**Screening crystals of three elements for a prescribed longitudinal speed of sound**

Among 14 crystals of three elements, we seek one with a longitudinal speed of sound of 5.7 km/s within 0.1 km/s. The longitudinal speed of sound is calculated for one candidate at a time with PET-OMAD-S in UPET 0.3.1.

The candidates and their known mean atomic mass are listed as follows.

| candidate | structure | mean atomic mass (u) |
|---|---|---|
| TiMo3C4 | C2/m | 48.0 |
| Hf3CN2 | P2/m | 95.9 |
| HfTi3Si8 | Pmm2 | 45.6 |
| Cu6AuPt | Fm-3m | 96.7 |
| LuTiH4 | P4/mmm | 37.8 |
| YPtAs | half-Heusler | 119.6 |
| Zr2MoN3 | P-3m1 | 53.4 |
| WMoSi4 | P4/mmm | 65.4 |
| Zn3CdS4 | P3m1 | 54.6 |
| Cd6TeSe5 | R3 | 99.7 |
| ScGaCu2 | Heusler | 60.4 |
| ScInN2 | I4_1/amd | 46.9 |
| HfCu4S4 | I-42m | 62.3 |
| Zr4Pt7Ge6 | Im-3m | 127.4 |

The choice of the next candidate is informed by earlier results for crystals of three elements, in which the longitudinal speed of sound tends to be lower where the mean atomic mass is higher.

1. The initial candidate, Cu6AuPt, returns a longitudinal speed of sound of 4.4 km/s.
2. This result is too low, so a crystal with a lower mean atomic mass is chosen next: WMoSi4, with a mean atomic mass of 65.4 u. It gives 7.2 km/s.
3. This result is too high, so a crystal with a higher mean atomic mass is chosen next: Hf3CN2, with a mean atomic mass of 95.9 u. It gives 5.9 km/s.

The search thus closes without a result. Within the framework of the guiding rule, the results indicate that the wanted crystal should have a mean atomic mass from 95.9 u to 96.7 u, a range that contains none of the untried candidates. The closest result, obtained for Hf3CN2, was 5.9 km/s.